This section finds the pressure at which the lattice parameter a of CoNi2Cu2 (R3m) comes to 2.499 Å, within 0.003 Å, using calculations with PET-OMat-S in UPET. Calculations are available only at 0, 5, 10 and 15 GPa.

The first run, at 15 GPa, gives 2.442 Å. So far the value is too low. It is known that pressure usually shortens the lattice parameters, and this points to 5 GPa as the next setting. The calculation there gives 2.478 Å.

A linear estimate from the two latest runs gives about −0.8 GPa. Running at 0 GPa, the closest available setting, yields 2.500 Å. That is close enough to the target of 2.499 Å, and the search stops here.